Which of 15 crystals of three elements has a band gap of 3.96 eV, within 0.10 eV? Candidates were calculated one at a time using HSE06 in VASP 6.6.1. The geometries used were taken from prior relaxations with r2SCAN+rVV10. Known values of the mean atomic mass for the candidates are tabulated below.

```
candidate  structure  mean atomic mass (u)
ZnMoO4        I4_1/a                 37.55
B3SbN2           R32                 30.37
ZnPbSe2        P-6m2                107.63
GaBN2           Amm2                 27.14
WMo3Se8         Imm2                 91.95
ReTe2Cl12        P-1                 57.79
Ge2TeSe       Pmn2_1                 87.96
NiPS3           C2/m                 37.17
MnTeS          P-6m2                 71.53
CdSnSe2        P-6m2                 97.27
GeSn3O6           R3                 52.48
CdPbSe2        P-6m2                119.39
Sn4TeS7          R3m                 68.91
Al2Ge2S5       P-3m1                 39.95
PbSb2Te4        R-3m                137.30
```

Previous results for crystals of three elements had shown that a higher mean atomic mass was mostly accompanied by a smaller band gap, and the next pick was based on this.

1. The first candidate was CdSnSe2, with a band gap of 0.00 eV.
2. To bring the value up, a lower mean atomic mass was needed. GaBN2, at 27.14 u, was calculated and returned 3.92 eV.

This crystal fulfilled the target, 3.96 eV, and the search ended after two runs.